For 11 crystals of space group Cm, HSE06 calculations in the unnamed plane-wave code determine the volume per atom one crystal at a time until one matches 24.383 Å³ within 0.600 Å³.

We already know the mean atomic mass of every candidate, as the following table shows.

| candidate | mean atomic mass (u) |
|---|---|
| ZrNbV4 | 64.6 |
| ZnCd2HgSe4 | 100.8 |
| MgCdSe2 | 73.7 |
| AlGa2Cd3Sb3Te3 | 104.3 |
| Al2B4Sb2AsP3 | 42.4 |
| Si2GeC | 35.2 |
| ZnGaAgSe3 | 80.0 |
| Cu2HgSiTeSeS2 | 78.3 |
| La3YO6 | 60.2 |
| Mg2Cd3Te3Se2 | 92.7 |
| GeSn2TeSe3 | 96.4 |

The search draws on a trend from earlier results: crystals of space group Cm with a higher mean atomic mass mostly have a larger volume per atom. For Mg2Cd3Te3Se2, the first candidate, the calculation yields 31.663 Å³. Too high, so we choose ZrNbV4, whose mean atomic mass is lower at 64.6 u. Its result is 15.563 Å³. A linear estimate through the last two results gives a mean atomic mass of about 80.0 u for the target. ZnGaAgSe3, at 80.0 u, comes closest among those left and yields 24.492 Å³. This crystal reaches the target of 24.383 Å³ within the tolerance, and the search stops.